For ZrPtS4 (C2/m), the question is which biaxial strain in the (100) plane yields a mean nearest-neighbour distance of 2.4494 Å within 0.0006 Å. Calculations with PET-OMat-S+D3(BJ), carried out in UPET, provide the answer. Calculations are available only at the following settings: -1.5, -0.75, 0, +0.75 and +1.5 %.

Starting at +0.75 %, the result is 2.4508 Å. The current value is too high, and the physics offers a clear guide here: stretching a crystal usually moves its atoms apart. Following this, the search turns to -0.75 %, where the value is 2.4445 Å. With the target between the values at -0.75 % and +0.75 %, a run at the intermediate setting 0 % follows. It yields 2.4478 Å. The settings 0 % and +0.75 % are neighbours in the available range, and the target of 2.4494 Å lies between their results, yet neither result falls within the tolerance. The closest is +0.75 %, with 2.4508 Å. A straight line between the two results would reach the target at about +0.40 %.